### Among films that contain molybdenum: a crystal with a target density of states near the Fermi level

Which of 10 films that contain molybdenum has a density of states near the Fermi level of 0.92 states/eV per atom, within 0.03 states/eV per atom? This is found by calculations with PBE in VASP 6.6.1, one candidate at a time. Earlier work provides mean nearest-neighbour distance for each candidate, as listed in the following table.

\begin{tabular}{lrrr}
\hline
candidate & crystal structure & film & mean nearest-neighbour distance (Å) \\
\hline
CoNiMoSi6(100) & I4mm & 3.6 Å & 2.3206 \\
WMoC2(10-10) & P-3m1 & 10.1 Å & 2.1550 \\
W2MoSi6(110) & C2/m & 8.5 Å & 2.5267 \\
TaMo(100) & Cmmm & 8.1 Å & 2.6795 \\
WMoSb2(11-20) & P-6m2 & 3.6 Å & 2.7779 \\
W3Mo2(100) & C2/m & 6.5 Å & 2.6187 \\
MoO2(100) & P4\_2/mnm & 4.7 Å & 1.9105 \\
TaMoN2(11-20) & P6\_3/mmc & 7.3 Å & 2.1060 \\
TiAlMo2(001) & – & 10 Å, Al at the surface & 2.6568 \\
GaMoSi(0001) & P3\_212 & 8.8 Å & 2.5667 \\
\hline
\end{tabular}

The choice is guided by earlier results for films that contain molybdenum. In these, a larger mean nearest-neighbour distance mostly went with a higher density of states near the Fermi level.

The first choice is GaMoSi(0001), with a result of 0.67 states/eV per atom. The result is too low. A larger mean nearest-neighbour distance is therefore sought. WMoSb2(11-20) is chosen (2.7779 Å), and it gives 1.73 states/eV per atom. By a linear estimate, a mean nearest-neighbour distance of about 2.6165 Å is needed. The closest remaining candidate is W3Mo2(100) (2.6187 Å). The result is 1.02 states/eV per atom. The search ends without a match. From the results so far and the search rule, the wanted crystal should have a mean nearest-neighbour distance between 2.5667 Å and 2.6187 Å. No untried candidate falls in this range. The closest result was obtained for W3Mo2(100), at 1.02 states/eV per atom.